### Which strain along [001] under uniaxial stress yields the wanted transverse strain for W3Mo2 (Fmmm)

Runs with SevenNet-l3i5 in SevenNet search for the strain along [001] under uniaxial stress that brings the transverse strain of W3Mo2 (Fmmm) to 0.6 %, within 0.1 %. At -1.5, -0.75, +0.75 and +1.5 % a run is possible, and at no other setting.

Run one: -0.75 %, giving 0.3 %. So far the result is too low, and a crystal that is stretched in one direction usually shrinks across it. That points to -1.5 %, which gives 0.6 %. That is within the tolerance of the target, so the search ends.